The task: find the strain along [0001] under uniaxial stress at which Zn3AlInO6 (R3m) has a mean nearest-neighbour distance of 1.9598 Å, give or take 0.0010 Å. Each trial is a PET-MAD-S 1.6 calculation run in UPET 0.3.1. Keep in mind that results can be obtained for -1, 0, +1 and +2 % only, so those are the settings we can check.

At 0 %, the first calculation gives 1.9506 Å. The value so far is too low. Since stretching a crystal usually moves its atoms apart, the next setting should be +1 %. It gives 1.9571 Å. That step helped but fell short. Going on to +2 % gives 1.9632 Å. Neither +1 % nor +2 % gives a result within the tolerance, although the target of 1.9598 Å lies between them and they are neighbouring settings. The nearer one is +1 %, at 1.9571 Å. If we join the two results with a straight line, the target is reached at about +1.4 %.